For CeO2 (fluorite), the biaxial strain in the (001) plane that gives a strain normal to the plane of −0.45 %, within 0.09 %, is sought with SevenNet-l3i5 calculations in SevenNet 0.13.0. Available settings for runs: -1.5, -0.75, +0.75 and +1.5 %, and none in between.

Run one: +1.5 %, with −0.91 %.

It is known that a crystal that is stretched in a plane usually gets thinner across it. With the current value too low, the next setting is +0.75 %, giving −0.46 %. This is within tolerance of the target, −0.45 %, and the search ends after two runs.